The task is to identify which of 15 crystals that contain barium has a formation energy of -3.24 eV/atom, within 0.08 eV/atom. The formation energy is calculated for one candidate at a time with SevenNet-0 in SevenNet.

The candidates and their volume per atom, as obtained in earlier calculations, are listed in the table below.

```
candidate            volume per atom (Å³)
BaTiAl2O6 (P4/mmm)                  10.67
Ba2SO (P4/mmm)                      28.19
BaAg2O2 (I4_1/amd)                  19.48
Ba4CdO5 (I4/mmm)                    20.59
BaZnSbF (P4/nmm)                    24.52
BaZnNF (P4/nmm)                     16.79
BaZrTi2O7 (Imma)                    12.72
Ba2LaRuO6 (R-3)                     16.14
Ba3HfTi2O9 (Pmm2)                   13.98
Ba2Ca2Li3MgZn4 (Pm)                 26.38
Ba3SiO (Pm-3m)                      32.57
Ba2LaTaO6 (P4/mmm)                  16.87
BaHfTi2O7 (Imma)                    12.61
BaSrIrO4 (I4mm)                     15.12
BaZrAl2O6 (I-42m)                   11.06
```

Previous results for crystals that contain barium suggest that a larger volume per atom is mostly accompanied by a higher formation energy. The next candidate is chosen on this basis. A first calculation, for Ba3SiO, gives -1.21 eV/atom. To lower the result, the next crystal has a smaller volume per atom: Ba2LaTaO6, at 16.87 Å³. Its calculation gives -2.94 eV/atom. From a straight line through the previous two results, the target should lie at a volume per atom of about 14.15 Å³. The nearest remaining crystal, Ba3HfTi2O9 at 13.98 Å³, gives -3.23 eV/atom. This is the crystal in question, and no further candidates are examined.